Which of 12 crystals of space group P-4m2 had a basal-plane lattice thermal conductivity at 300 K of 118.31 W/(m K), within 3.00 W/(m K)? We calculated one candidate after another with PET-OMAD-S in UPET 0.3.1.

Each candidate's Debye temperature, taken from earlier calculations, is given in the table.

| candidate | elastic Debye temperature (K) |
|---|---|
| CdZnS2 | 275.5 |
| GaInN2 | 456.9 |
| Al3InSb2As2 | 279.0 |
| Be2TeS | 436.0 |
| Cd2TeS | 177.2 |
| Cd3HgS4 | 196.1 |
| Mg3HgS4 | 253.2 |
| CuInS2 | 268.6 |
| MgZnTe2 | 197.7 |
| In2AsP | 258.7 |
| AlBN2 | 1153.9 |
| ZnBeS2 | 471.8 |

For crystals of space group P-4m2, a higher Debye temperature had mostly come with a higher basal-plane lattice thermal conductivity at 300 K in earlier results, so the search followed that trend.

First, Cd3HgS4 was calculated and gave 3.16 W/(m K). Since the result was too low, we chose AlBN2, with a higher Debye temperature of 1153.9 K. It gave 120.20 W/(m K). It met the target of 118.31 W/(m K), so no further crystals were examined.